Matching a required density among crystals of the Cu3Au type

One at a time, candidates from 15 crystals of the Cu3Au type are calculated with r2SCAN in the unnamed code until one shows a density of 6.5 g/cm³, within 0.5 g/cm³.

For all candidates, the mean atomic mass is known beforehand. It is listed below.

<table>
<tr><th>candidate</th><th>mean atomic mass (u)</th></tr>
<tr><td>GdIr3</td><td>183.5</td></tr>
<tr><td>ScIn3</td><td>97.4</td></tr>
<tr><td>TiAl3</td><td>32.2</td></tr>
<tr><td>Ni3Cu</td><td>59.9</td></tr>
<tr><td>Ag3Sn</td><td>110.6</td></tr>
<tr><td>MgSn3</td><td>95.1</td></tr>
<tr><td>YGa3</td><td>74.5</td></tr>
<tr><td>InCd3</td><td>113.0</td></tr>
<tr><td>VIr3</td><td>156.9</td></tr>
<tr><td>NbIr3</td><td>167.4</td></tr>
<tr><td>RhRu3</td><td>101.5</td></tr>
<tr><td>Cd3Pd</td><td>110.9</td></tr>
<tr><td>MgPd3</td><td>85.9</td></tr>
<tr><td>YSn3</td><td>111.3</td></tr>
<tr><td>Cd3Cu</td><td>100.2</td></tr>
</table>

Among crystals of the Cu3Au type, a higher mean atomic mass has mostly gone together with a higher density in earlier results, and the choice of candidates follows this trend.

VIr3 is taken first, with a result of 18.8 g/cm³.

The value exceeds the target, so the search moves to a lower mean atomic mass, taking YGa3 (74.5 u). Its result is 6.5 g/cm³.

This crystal is therefore the one sought, and the search ends.